Here we look for the biaxial strain in the (0001) plane at which the band gap of GaInO3 (P6_3/mmc) equals 1.391 eV, within 0.020 eV, based on PBEsol calculations in VASP 6.6.1. Runs are available only at the following settings: -2, -1, 0, +1 and +2 %.

A first run at 0 % yields 1.490 eV. That is too high. One run does not show which way to go, so a second run follows at +2 %. It gives 1.315 eV.

The last two runs, joined by a straight line, give an estimate of about +1.1 %. The next run therefore goes to +1 %, the nearest available setting, giving 1.401 eV. That is within the tolerance of the target, so the search ends after three runs in total.